Finding the biaxial strain in the (0001) plane at which Ru3SiGe4 (P3m1) attains a chosen density

I sought the biaxial strain in the (0001) plane at which the density of Ru3SiGe4 (P3m1) reaches 7.51 g/cm³ within 0.01 g/cm³, using PBEsol calculations in Quantum ESPRESSO 7.5. Calculations can be carried out only at the following settings: -2.25, -1.5, -0.75 and 0 %.

The initial calculation at -0.75 % resulted in 7.45 g/cm³.

Given that stretching a crystal usually lowers its density, and that the value so far was too low, the appropriate next setting was -2.25 %. At this setting I found 7.57 g/cm³.

A linear estimate from the last two runs places the target near -1.50 %. I therefore ran at -1.5 %, the closest setting available, and obtained 7.51 g/cm³.

This lies within the tolerance around the target of 7.51 g/cm³, so I ended the search after three runs.